# Screening crystals that contain cobalt for a set density

Here we ask which of 12 crystals that contain cobalt comes within 0.20 g/cm³ of a density of 7.58 g/cm³. Calculations with PBE in VASP 6.6.1 are run for one candidate after another.

We already know the mean atomic mass of all candidates, as the following table shows.

```
candidate,mean atomic mass (u)
CoNiPt2 (Pmm2),126.95
Zr4Co4Bi3Sb (P-43m),112.44
CoNiRuSi6 (I4mm),43.02
CoAg2Sn (Pm),98.35
VCo3N (Pm-3m),48.35
NdCoB2 (Pmn2_1),56.20
Mg2Co2N (P4/mmm),36.10
CoNiP2 (Pmma),44.89
Al3Ga3CoNiPt2 (Pm),79.79
Mn2Fe4CoPt (P4/mmm),73.41
CoCu (I4_1/amd),61.24
Co3Tc (Imm2),68.45
```

For crystals that contain cobalt, earlier results point to a simple trend: the mean atomic mass and the density tend to rise together, so a higher mean atomic mass mostly means a higher density. That trend guides our choice.

First up is CoCu. Its density is 8.91 g/cm³.

The result is above the target. We therefore move to a lower mean atomic mass and try VCo3N (48.35 u), which gives 7.61 g/cm³.

This crystal matches the target of 7.58 g/cm³, so the search ends after two runs.